### Finding the share of Sb replaced by As that gives AlB3Sb4 (P-43m) the wanted volume per atom

The task is to find out at which share of Sb replaced by As the volume per atom of AlB3Sb4 (P-43m) equals 20.01 Å³, within 0.20 Å³, using calculations with PET-OMAD-S+D3(BJ) in UPET. Only the settings 0, 25, 50, 75 and 100 % can be used for the runs, so we have to pick from this list.

The first run, at 100 %, gives 15.51 Å³.

Here is what we know so far: the first run used the end of the range, and its value is too low. The remaining settings all lie on one side of it. Trying 50 % next, we get 17.61 Å³.

That was the right direction, but we are still short of the target. Going on to 25 % gives 18.76 Å³.

Good direction, but not enough. We try 0 %, further on, which gives 19.98 Å³.

That is close enough to the target of 20.01 Å³, so the search stops here after four runs.